# Determination of the biaxial strain in the (110) plane at which KLaSn2O6 (P4/mmm) attains a specified volume per atom

Calculations with PET-OMat-S in UPET 0.3.1 are used to establish the biaxial strain in the (110) plane that gives KLaSn2O6 (P4/mmm) a volume per atom of 14.057 Å³, to within 0.030 Å³. Calculations are available only at the settings -1, 0, +1 and +2 %.

The initial run is carried out at 0 % and gives 13.891 Å³. A value that is too low has been obtained up to this point. Given that stretching a crystal usually gives it more volume, the next run is made at +1 %. The result is 14.072 Å³. The target of 14.057 Å³ is thus reached within the tolerance, and the search ends here.